Tuning the density of Co2Ni2Pd (R-3m) by pressure

Target: density of 10.332 g/cm³ for Co2Ni2Pd (R-3m), within 0.040 g/cm³. Setting to vary: pressure. Calculations with PBEsol in Quantum ESPRESSO. We can compute at 0, 5, 10 and 20 GPa and at no other settings.

Started at 20 GPa. Result: 10.698 g/cm³. 5 GPa is next, because pressure raises the density and the value so far is too high. It gives 10.139 g/cm³.

From a straight line through the last two results: about 10.2 GPa. Nearest setting, 10 GPa, gives 10.336 g/cm³. The result is within the tolerance. The search is finished after three runs.